Elastic constant C33 as a selection criterion for crystals of space group R3m that contain sulfur

Problem: from 12 crystals of space group R3m that contain sulfur, find a crystal with an elastic constant C33 of 113 GPa (tolerance 3 GPa). The elastic constant C33 is computed with PET-OMAD-S in UPET for one candidate at a time.

Earlier calculations give the following values of mean nearest-neighbour distance for the candidates.

\begin{tabular}{lr}
\hline
candidate & mean nearest-neighbour distance (Å) \\
\hline
Zn8Hg2Te4SeS5 & 2.43 \\
Al2CS & 2.04 \\
MgCdS2 & 2.46 \\
Ga2CS & 2.06 \\
In2CS & 2.28 \\
PtSn3SeS7 & 2.47 \\
CdCu4S5 & 2.25 \\
GeSnSeS & 2.72 \\
MgZn2CdS4 & 2.36 \\
Hg5Se4S & 2.62 \\
Mg3Cd2Se2S3 & 2.48 \\
MgHg4S5 & 2.51 \\
\hline
\end{tabular}

For crystals of space group R3m that contain sulfur, earlier results suggest that a larger mean nearest-neighbour distance usually comes with a lower elastic constant C33, so the choice follows that trend.

First, CdCu4S5 is calculated, with an elastic constant C33 of 132 GPa.

This is too high, so a crystal with a larger mean nearest-neighbour distance is taken next: MgZn2CdS4, with 2.36 Å. It gives 115 GPa.

With a result this close to 113 GPa, this crystal is the one looked for, and the search is complete.